The question here is which of the 10 crystals of space group Fm-3m comes to a net spin moment per atom of 0.365 μB, to within 0.020 μB. Calculations are done one candidate at a time, with WC in FLEUR. Before these calculations, all geometries had been optimised using PBE. Earlier calculations give the following values of density of states near the Fermi level for the candidates:

```
candidate  DOS within 0.2 eV of the Fermi level (states/eV per atom)
Ba2ZnOsO6                                                      0.482
Sr2MgReO6                                                      0.390
CoCu3                                                          1.480
Ni7Pd                                                          1.677
Ni7Pt                                                          1.638
NaNdZr2O6                                                      1.770
Mg7Ti                                                          0.598
Fe3Si                                                          0.811
CoPb2TeO6                                                      0.650
Mg7V                                                           0.757
```

Earlier work on crystals of space group Fm-3m suggests that their densities of states near the Fermi level and net spin moments per atom mostly rise together, a higher density of states near the Fermi level going with a larger net spin moment per atom. That guided the selection here. The first candidate is Ni7Pt, with a net spin moment per atom of 0.608 μB. To bring the value down, a candidate with a lower density of states near the Fermi level is needed. CoCu3, whose density of states near the Fermi level is 1.480 states/eV per atom, gives 0.360 μB. This crystal meets the target within the tolerance, and the search finished after two runs.